The task is to find, among 12 crystals that contain tin, one whose bulk modulus is 69.0 GPa within 4.0 GPa. Calculations use PBE+D3(BJ) in CP2K 2026.2, one crystal at a time.

The table lists the formation energy of every candidate, taken from earlier calculations.

| candidate | formation energy (eV/atom) |
|---|---|
| GeSn2C (P-4m2) | 0.70 |
| Sn4As3P (Pm-3m) | -0.08 |
| CdSnTeSe (Pmm2) | -0.39 |
| Sn4AsP3 (Pm-3m) | -0.06 |
| SnP (rock salt) | -0.07 |
| ZnSnN2 (R3m) | 0.10 |
| InSn (NiAs type) | 0.07 |
| Sn2P (I4_1/amd) | 0.02 |
| RbSnIBr2 (P4/mmm) | -1.31 |
| SnC (wurtzite) | 0.81 |
| Sn3N4 (P6_3/m) | 0.38 |
| SnC (rock salt) | 1.29 |

Earlier results show a pattern for crystals that contain tin. Those with a higher formation energy mostly also have a higher bulk modulus, which guides the next pick.

1. Sn3N4 is run first and yields 106.3 GPa.
2. That is too high, so a crystal with a lower formation energy is next: CdSnTeSe, at -0.39 eV/atom. It gives 36.6 GPa.
3. A straight line through the last two results puts the target at a formation energy of about -0.03 eV/atom. Of those left, Sn4AsP3 comes nearest (-0.06 eV/atom) and gives 77.1 GPa.
4. The last two results, on a straight line, call for a formation energy near -0.13 eV/atom. Sn4As3P comes closest with -0.08 eV/atom and gives 72.2 GPa.

The match to 69.0 GPa identifies this crystal as the one sought. Four runs were made in all.